At which biaxial strain in the (0001) plane does the volume per atom of Si3Ge (R3m) equal 23.5 Å³, within 0.1 Å³? GFN1-xTB calculations in tblite are used to answer this. Runs are available at 0, +1.5, +3 and +4.5 % and at no intermediate or further settings.

A first run at 0 % results in 22.5 Å³. The result so far is too low. Since stretching a crystal usually gives it more volume, the next run used +3 %, which gave 23.5 Å³. This is within the tolerance, so the search ends after two runs.